Target: a volume per atom of 16.342 Å³ ± 0.040 Å³ for W5Mo (C2/m). Setting varied: biaxial strain in the (100) plane. Method: EAM, run in LAMMPS 22 Jul 2025. The accessible settings are limited to 0, +1.2, +2.4 and +3.6 %.

Starting at 0 %, the result is 15.871 Å³. The result so far is too low. As stretching a crystal usually gives it more volume, the search moves to +2.4 %, which yields 16.354 Å³. That is within the tolerance. The search stops here, after two runs.